This section finds the pressure that gives Cr2FeRuN (P4/mmm) a lattice parameter a of 3.763 Å, within 0.001 Å. All runs used PBEsol as implemented in GPAW. Only 0, 1.5, 3 and 4.5 GPa are available as settings for the runs.

The first run, at 0 GPa, gives 3.769 Å. The current result is too high. Because pressure usually shortens the lattice parameters, the search moved to 1.5 GPa, which gave 3.763 Å. The search stops here, since the result matches 3.763 Å within the tolerance.